Sought: one of 16 crystals that contain tellurium with a density of 7.5 g/cm³, within 0.1 g/cm³. Candidates are calculated one at a time with rVV10 in VASP. For all candidates the mean atomic mass is known and listed below.

| candidate | structure | mean atomic mass (u) |
|---|---|---|
| TaReTeSe3 | P3m1 | 122 |
| GeTe | rock salt | 100 |
| AlBTeC | P3m1 | 44 |
| ZrNbTe2S2 | P-6m2 | 84 |
| As2Te3 | R-3m | 107 |
| Hf3Te5Se | R3 | 139 |
| W2TeS3 | P3m1 | 99 |
| Sn2Te | P2_1/m | 122 |
| GeBi2Te2Se2 | R3m | 129 |
| SnSb2Te4 | R-3m | 125 |
| ZrTe2 | CdI2 type | 115 |
| Sc2Ge2Te5 | P-3m1 | 97 |
| Sc2GeTe4 | R3m | 96 |
| Ge7SnTe4 | Cm | 95 |
| SbTeS2 | P1 | 78 |
| PTeS2 | P1 | 56 |

For crystals that contain tellurium, earlier results link a higher mean atomic mass to a higher density in most cases. The choice follows this rule.

First candidate: GeBi2Te2Se2. Its density comes out as 6.8 g/cm³. The result lies below the target, so Hf3Te5Se is tried next, as its mean atomic mass is higher (139 u). It gives 7.5 g/cm³. After two runs, Hf3Te5Se meets the target with 7.5 g/cm³.